## How the thickness of a film with (110) faces controls the minimum direct gap of CsAu (CsCl type)

The question here is at which thickness of a film with (110) faces the minimum direct gap of CsAu (CsCl type) reaches 1.68 eV, within 0.03 eV, and we answer it with PBE calculations in the unnamed code. What we have to work with is a fixed set of settings, namely 6.2, 9.3, 12.4 and 15.5 Å.

First we try 15.5 Å. That gives 1.41 eV. An extreme setting was tried first, and its value is too low. The search therefore moves to the remaining side, starting with 9.3 Å, which yields 1.67 eV. This lands close enough to 1.68 eV, so we are done after two runs.